# Finding a crystal of the right formation energy among crystals that contain potassium

Using MACE-MPA-0 in MACE 0.3.16, we calculate the formation energy of 12 crystals that contain potassium one at a time until one reaches −3.346 eV/atom, within 0.100 eV/atom.

Earlier calculations provide the volume per atom for each of the candidates, which we collect in the table below.

```
candidate    structure  volume per atom (Å³)
KBi2       cubic Laves                 36.83
KScHf2O6          C2/m                 16.15
KYTi2O6         P4/mmm                 11.84
K3Ag3Bi2         P-6m2                 32.69
KLi4Ag3S4        P-43m                 19.94
KLaHfTiO6        F-43m                 13.01
RbKPd3Te4         Fdd2                 31.30
KCrS2             R-3m                 20.52
K2Na2HCl3       I4/mmm                 26.29
KNbO3             C2/m                 16.64
K4ZnSeC            R3m                 32.15
KAlGeO4           P6_3                 16.10
```

Since earlier results for crystals that contain potassium show that a larger volume per atom mostly comes with a higher formation energy, we choose the next candidate with this in mind.

RbKPd3Te4 is calculated first, and its formation energy is −0.636 eV/atom. That is too high, so the next candidate should have a smaller volume per atom: KLaHfTiO6, with 13.01 Å³, which gives −3.252 eV/atom. This is the crystal we were looking for, so the search ends here after two runs.